## Finding the right pressure for a target volume per atom of Sc2CdSnO6 (P-6m2)

The question here: at what pressure does the volume per atom of Sc2CdSnO6 (P-6m2) reach 13.016 Å³, within 0.040 Å³? We answer it with r2SCAN calculations in VASP. Keep in mind that the runs are limited to 0, 3, 6 and 9 GPa.

A first run at 0 GPa comes out at 13.298 Å³. So far the result is too high. We know that pressure lowers the volume per atom. That points us to 3 GPa, and this run gives 13.006 Å³.

That meets the target, so we stop after two runs. If we interpolate between the runs, the value hits 13.016 Å³ exactly at roughly 2.90 GPa.